**Finding a target bulk modulus in crystals that contain magnesium**

Among 13 crystals that contain magnesium, we look for a bulk modulus of 52.75 GPa within 2.00 GPa. Candidates are run one after another, with PET-MAD-S 1.6 in UPET 0.3.1.

For each candidate, the mean nearest-neighbour distance is known from earlier calculations:

| candidate | structure | mean nearest-neighbour distance (Å) |
|---|---|---|
| MgGeSbAs | I2_12_12_1 | 2.5582 |
| MgAuF3 | cubic perovskite | 2.1319 |
| La4MgZn3 | Im-3m | 3.2929 |
| Mg4CdSe2S3 | R3m | 2.4911 |
| CaMgZn2Sn2Se8 | C2 | 2.5162 |
| Mg2Hg3Te4S | Cm | 2.7092 |
| Mg4AlIn3 | R-3m | 3.0426 |
| MgHfCu2Te4 | I-4 | 2.6412 |
| MgHgS2 | R3m | 2.4851 |
| MgZr4GeC2 | P-6m2 | 2.5021 |
| Mg2Zn3Te4S | Cm | 2.5589 |
| Mg4Hg2Te3Se3 | P3m1 | 2.6644 |
| MgCdGe2O6 | R3 | 1.9255 |

For crystals that contain magnesium, those with a larger mean nearest-neighbour distance mostly have a lower bulk modulus. We use this to choose the next candidate. For MgCdGe2O6, the first candidate, the bulk modulus is 173.50 GPa. Since the result is too high, the next candidate has a larger mean nearest-neighbour distance: Mg4AlIn3, at 3.0426 Å, giving 49.80 GPa. Too low. Next is Mg2Hg3Te4S, whose mean nearest-neighbour distance is smaller, at 2.7092 Å. The result is 40.37 GPa. Against the rule of thumb, Mg2Hg3Te4S moves away from the target. The mean nearest-neighbour distance is not all that matters. Since the result is too low, the next candidate has a smaller mean nearest-neighbour distance: MgHfCu2Te4, at 2.6412 Å, giving 48.72 GPa. Below target. Mg2Zn3Te4S has a smaller mean nearest-neighbour distance, 2.5589 Å, and gives 45.38 GPa. This breaks the rule of thumb: Mg2Zn3Te4S lands further from the target. The mean nearest-neighbour distance is only a rough guide. The search goes on. Since the result is too low, the next candidate has a smaller mean nearest-neighbour distance: Mg4CdSe2S3, at 2.4911 Å, giving 53.73 GPa. This crystal is the one we were looking for.